Task: find which of 11 crystals that contain zirconium has a density of 7.482 g/cm³, within 0.200 g/cm³. The density is calculated for one candidate at a time with PET-OMat-S in UPET.

Candidates and their known mean atomic mass:

| candidate | mean atomic mass (u) |
|---|---|
| Zr2WC (P6_3/mmc) | 94.57 |
| ZrNb2CN2 (I4/mmm) | 52.84 |
| Zr3HfNb2C3N3 (Pm) | 59.67 |
| ScZrN2 (P4/mmm) | 41.05 |
| ZrV3Si4 (Pm) | 44.55 |
| BaCaZr2O6 (Fm-3m) | 45.59 |
| Zr3Au (Pm-3n) | 117.66 |
| ZrHfCo4Si4 (Cmmm) | 61.78 |
| Zr2TiWSi4 (Pmm2) | 65.81 |
| BaSrZr2S6 (P-6m2) | 59.98 |
| Zr2HfCN2 (C2/m) | 66.83 |

Among crystals that contain zirconium, earlier results show that a higher mean atomic mass mostly goes with a higher density. This guides the choice of candidates. First, Zr2HfCN2 is calculated. Its density is 9.021 g/cm³. Since the value is too high, the next candidate is BaCaZr2O6, whose mean atomic mass is lower (45.59 u). Result: 5.154 g/cm³. Linear estimate: mean atomic mass of about 58.38 u. Nearest remaining candidate: Zr3HfNb2C3N3 (59.67 u), giving 8.252 g/cm³. From a straight line through the last two runs, the target lies near a mean atomic mass of 56.17 u. ZrNb2CN2 (52.84 u) is nearest among the rest and gives 7.533 g/cm³. With this crystal the target 7.482 g/cm³ is met, and the search ends after four runs.